We seek, among 9 crystals of space group P3m1 that contain nitrogen, a crystal whose volume per atom equals 10.6 Å³ to within 0.2 Å³. Each candidate is computed in turn with r2SCAN+D3(BJ) in the unnamed code.

The mean atomic mass of each candidate is already known and listed below.

| candidate | mean atomic mass (u) |
|---|---|
| Al3B5N8 | 15.4 |
| Ga2In2AsN3 | 60.8 |
| GaAlN2 | 31.2 |
| AlGa2As2N | 55.0 |
| YScAlN3 | 33.8 |
| AlB5PN5 | 15.2 |
| InB5N6 | 21.1 |
| YScInN3 | 48.5 |
| YScGaN3 | 40.9 |

For crystals of space group P3m1 that contain nitrogen, earlier results show that a higher mean atomic mass mostly goes with a larger volume per atom. This trend guides the choice of the next candidate. First in line is AlGa2As2N, with a volume per atom of 18.1 Å³. A lower mean atomic mass is needed, and AlB5PN5 (15.2 u) is calculated next, returning 10.0 Å³. Next comes Al3B5N8, whose mean atomic mass of 15.4 u is closest to the linear estimate of 18.1 u. Its result is 10.1 Å³. Next is InB5N6, whose mean atomic mass of 21.1 u is higher. Its result is 10.6 Å³. The result matches the target of 10.6 Å³, so this crystal is the one sought.